### Pressure and the volume per atom of TaVO5 (I4mm)

The task is to find the pressure that brings the volume per atom of TaVO5 (I4mm) to 16.83 Å³. A deviation of up to 0.05 Å³ is accepted. We use PBEsol in VASP. We can compute results at 0, 2, 4 and 6 GPa, and at no other setting.

The first run, at 0 GPa, gives 16.98 Å³. The value so far is too high. It is known that pressure lowers the volume per atom. The next run therefore used 2 GPa and gave 16.75 Å³. Between the neighbouring settings 0 GPa and 2 GPa, the result passes the target of 16.83 Å³. Neither result is within the tolerance. The closest value is 16.75 Å³, from 2 GPa. A straight line between the two points meets the target at about 1.3 GPa.